Finding the pressure that gives GeSb2S4 (I-4m2) a chosen density

Calculations with SevenNet-l3i5 in SevenNet are used to find at which pressure the density of GeSb2S4 (I-4m2) equals 4.51 g/cm³, within 0.01 g/cm³. Calculations are available only at 0, 0.5, 1, 1.5 and 2 GPa.

The first run, at 2 GPa, gives 4.58 g/cm³.

So far the value is too high. It is known that pressure raises the density, and this points to 1.5 GPa as the next setting. The calculation there gives 4.54 g/cm³.

Drawing a straight line through the last two results puts the target near 1.12 GPa. The run is made at 1 GPa, the nearest available setting, and gives 4.51 g/cm³.

The target is reached within the tolerance, and the search finishes here.